It is to be determined at which pressure the band gap of SnO2 (P3_221) is 1.431 eV, with a tolerance of 0.090 eV. PBEsol calculations in GPAW are used for this. Before the values were calculated, the structures were relaxed with PBE. The runs are limited to 0, 4, 8 and 16 GPa, and no other settings can be calculated.

A first run was made at 0 GPa, giving 1.877 eV. The first run was made at an end of the available range, and the value obtained was too high. Only settings on one side therefore remain, and 8 GPa is used next. A value of 0.914 eV is obtained. A linear estimate from the last two runs places the target near 3.7 GPa. The closest available setting is 4 GPa, where 1.409 eV was obtained. The target is met at 4 GPa, with 1.409 eV. In total, three runs were made.